In this part we want to find which of 14 crystals that contain lutetium has a band gap of 3.4 eV, within 0.2 eV. The band gap is calculated for one candidate at a time with MS2 in VASP 6.6.1. The geometries were relaxed first, using PBE, and then kept fixed for these calculations.

To guide the search, the table shows the known mean atomic mass of each candidate.

\begin{tabular}{lrr}
\hline
candidate & structure & mean atomic mass (u) \\
\hline
LuAlO3 & I4/mcm & 49.99 \\
LuY3N4 & Pm-3m & 62.21 \\
Lu2ScIn9 & P-3m1 & 119.02 \\
LaLuNb2O8 & C2 & 52.31 \\
LuGaO3 & R32 & 58.54 \\
Lu2AlGaO6 & R3 & 54.26 \\
La2LuAlO6 & P4/mmm & 57.58 \\
LuAl2 & cubic Laves & 76.31 \\
Lu2ScAlO6 & P4/mmm & 51.79 \\
LuTaPb2O6 & R3 & 86.63 \\
Lu2ScTl9 & P-3m1 & 186.19 \\
LuCrFeO4 & R3m & 49.54 \\
LuYSi2O7 & C2 & 39.28 \\
La2LuYO6 & Pm & 63.77 \\
\hline
\end{tabular}

To pick candidates, we used a trend from earlier results for crystals that contain lutetium. There, a higher mean atomic mass mostly comes with a smaller band gap.

1. The first candidate is Lu2AlGaO6, and its band gap comes out as 3.7 eV.
2. The value is above the target, so we picked LuGaO3, which has a higher mean atomic mass (58.54 u). Its result is 3.3 eV.

This matches 3.4 eV within the tolerance, so the search is over.